**A survey of crystals that contain gallium in search of a wanted formation energy**

Which of 13 crystals that contain gallium has a formation energy of -2.474 eV/atom, within 0.100 eV/atom? We answer this by calculating candidates one by one with SevenNet-l3i5 in SevenNet 0.13.0.

Earlier calculations give the mean nearest-neighbour distance for every candidate, as listed in the following table.

| candidate | structure | mean nearest-neighbour distance (Å) |
|---|---|---|
| Ga4Sb3N | P-43m | 2.272 |
| MgAlGa3CdO8 | R3m | 1.989 |
| Ga7Sb2As5 | R3m | 2.507 |
| Sr4AlGa3Ge4 | P-6m2 | 2.809 |
| AlGaO3 | R-3 | 1.899 |
| Al2Ga3InN6 | Pm | 1.941 |
| Sr4Ta2AlGaO12 | P4/m | 2.109 |
| GaIn3As2N2 | Pm | 2.245 |
| ScGaSi2O7 | C2 | 1.714 |
| GaAuSO | P3m1 | 2.191 |
| GaGeSbS4 | I-4m2 | 2.521 |
| AlGa2N3 | Cc | 1.924 |
| YGa2InO6 | R3 | 2.026 |

In earlier results for crystals that contain gallium, the mean nearest-neighbour distance and the formation energy mostly rise together, those with a larger mean nearest-neighbour distance having a higher formation energy. We follow this trend in choosing.

The search opens with ScGaSi2O7, whose formation energy is -2.716 eV/atom. That falls short, so a crystal with a larger mean nearest-neighbour distance is next. For AlGaO3, with a mean nearest-neighbour distance of 1.899 Å, we find -2.414 eV/atom. It matches the target of -2.474 eV/atom, and the search stops with this crystal.